We want a crystal with a volume per atom of 10.69 Å³, within 0.20 Å³, from a list of 9 crystals that contain iron. Method: PET-OMat-S, program: UPET 0.3.1, one candidate per run. The mean atomic mass of each candidate is already known:

| candidate | mean atomic mass (u) |
|---|---|
| CrInFeCu (P4mm) | 71.6 |
| Mn2FePt (Pmmm) | 90.2 |
| ScFe3B2 (P6/mmm) | 39.0 |
| Fe2CoNi (R-3m) | 57.3 |
| ZrGa2Fe2 (I4/mmm) | 68.5 |
| FeCo3Ni3Pd5 (P31m) | 78.4 |
| FeNi7 (C2/m) | 58.3 |
| TaAlFe2 (Heusler) | 79.9 |
| MnCrFe8Si2B4 (I4/m) | 40.8 |

Among crystals that contain iron, a higher mean atomic mass mostly goes with a larger volume per atom in earlier results. We use that to guide the choice. CrInFeCu goes first and gives 14.81 Å³. Since the value exceeds the target, the next candidate is ScFe3B2, whose mean atomic mass is lower at 39.0 u. Its result is 10.59 Å³. So this crystal is the one the search was after. Done after two runs.